The target was an electron affinity of 4.40 eV, within 0.10 eV. The candidates were 12 sheets that contain oxygen. I calculated one at a time, with r2SCAN+D3(BJ) in VASP. Earlier calculations give the band gap for each candidate:

| candidate | form | band gap (eV) |
|---|---|---|
| Au2SO4 | 2 layers | 1.693 |
| Sn3Se3S2O | single layer | 1.543 |
| LaIO | single layer | 3.950 |
| Sn3S2O4 | single layer | 3.390 |
| Ge3Sb2O9 | single layer | 4.711 |
| LuBiS2O | single layer | 0.994 |
| PbO | single layer | 3.153 |
| NbI2O | single layer | 1.182 |
| SbPO4 | 2 layers | 4.632 |
| VClO | 2 layers | 0.189 |
| PtO2 | 3 layers | 1.725 |
| MgH2O2 | 3 layers | 4.093 |

The choice follows a trend seen for sheets that contain oxygen: where the band gap is larger, the electron affinity is mostly smaller. The first run was for LaIO. It gave an electron affinity of 2.93 eV. The result was below the target. So I went to a smaller band gap and chose PbO (3.153 eV). That gave 1.85 eV. The result for PbO moved away from the target, against the rule of thumb. So band gap isn't all that counts. I carried on with the search. With the value below the target, we moved to NbI2O, whose band gap of 1.182 eV is smaller, and found 4.35 eV. That matches 4.40 eV within the tolerance. This is the one. It took three runs.